The strain along [110] under uniaxial stress is sought at which BP (zinc blende) has a mean nearest-neighbour distance of 1.9476 Å, within 0.0009 Å, using calculations with LDA in SIESTA 5.4.2. Calculations are available only at -2, -1, 0, +1 and +2 %.

The search starts at 0 %, which gives 1.9564 Å.
It is known that stretching a crystal usually moves its atoms apart. As the current value is too high, the next run uses -1 % and gives 1.9476 Å.
This is close enough to the target, and two runs suffice.